## A search for change in volume per atom among bromine-doped crystals

Target: a change in volume per atom of 2.109 %, within 0.300 %. Candidates: 11 bromine-doped crystals. Method: r2SCAN in the unnamed plane-wave code, one calculation per candidate. Earlier calculations already give the distance to the site's neighbours of each candidate:

| candidate | crystal structure | defect | mean distance to neighbours (Å) |
|---|---|---|---|
| BeTe | zinc blende | Br-doped, cell of 54 atoms | 2.5612 |
| MgO2 | Pa-3 | Br-doped, cell of 48 atoms | 2.2039 |
| BaTe | CsCl type | Br-doped, cell of 32 atoms | 3.7260 |
| Sc2S3 | Fddd | Br-doped, cell of 40 atoms | 2.8064 |
| InAgS2 | Pna2_1 | Br-doped, cell of 32 atoms | 2.9003 |
| Rb3Cr2Cl9 | P6_3/mmc | Br-doped, cell of 28 atoms | 2.6044 |
| NaCrS2 | R-3m | Br-doped, cell of 28 atoms | 2.7406 |
| GeO2 | P4_12_12 | Br-doped, cell of 24 atoms | 2.6592 |
| GaN | zinc blende | Br-doped, cell of 32 atoms | 2.5548 |
| LaNiO3 | R-3c | Br-doped, cell of 40 atoms | 2.2302 |
| SnPb4Te2S3 | Fmm2 | Br-doped, cell of 30 atoms | 3.2573 |

Earlier results for bromine-doped crystals show that those with a larger distance to the site's neighbours mostly have a smaller change in volume per atom, which helps guide the choice.

The search opens with Br-doped BaTe, and the result is -0.862 %.

That is too low, so a crystal with a smaller distance to the site's neighbours is next: Br-doped SnPb4Te2S3, whose distance to the site's neighbours is 3.2573 Å. It gives 2.083 %.

That is a match, which ends the search after two runs.